This search asks which biaxial strain in the (100) plane gives AlGaIn2As4 (Pmm2) a volume per atom of 24.868 Å³, to within 0.050 Å³. Each step is a PET-MAD-S 1.6 calculation in UPET. We can compute the crystal only at -2.4, -1.6, -0.8 and 0 %.

The search opens at 0 % with a result of 25.532 Å³.

The current value is too high. It is known that stretching a crystal usually gives it more volume, so the search shifts to -0.8 % and finds 25.260 Å³.

A linear estimate places the target around -1.95 %. We take the nearest setting, -1.6 %, and obtain 24.993 Å³.

Still short of the target, we push on to -2.4 %, which returns 24.724 Å³.

The target of 24.868 Å³ lies between the results for -2.4 % and -1.6 %, two neighbouring settings, yet neither result falls within the tolerance. The closer one is -1.6 %, with 24.993 Å³. A straight line between the two results reaches the target at about -1.97 %.